**CdCl2 (R-3m): finding the number of layers that gives a chosen band gap**

For CdCl2 (R-3m) I wanted the number of layers at which the band gap reaches 3.95 eV, within 0.02 eV. I searched for it with PBE+D3(BJ) calculations in VASP 6.6.1. Runs can be done at 1, 2, 3 and 5 layers and at no other setting.

My first run was at 3 layers. It gave 3.65 eV. The value is too low, and one run alone does not show the direction. A second run at 5 layers gave 3.55 eV. Wrong direction. On the other side, at 1 layer, I got 3.95 eV. Since this lies within the tolerance, no further runs were needed. The search took three runs in total.